We want the share of Pb replaced by Al at which Pb (fcc) has a maximum zone-centre vibration frequency of 203.35 cm⁻¹, to within 10.00 cm⁻¹, and we find it with PBEsol calculations in Quantum ESPRESSO. Only 0, 25, 75 and 100 % are available as settings for the runs.

At 25 %, the first calculation comes out at 102.74 cm⁻¹. It is too low so far, but one run alone cannot tell us which way to move. A second run at 0 % gives 68.99 cm⁻¹.

On a straight line through the last two points, the target sits at about 100 %. The closest setting available is 100 %, with a result of 323.87 cm⁻¹. The last two runs, joined by a straight line, reach the target at roughly 53 %. So the next run is at 75 %, the nearest setting available, giving 206.38 cm⁻¹. This is close enough to the target of 203.35 cm⁻¹, and the search stops.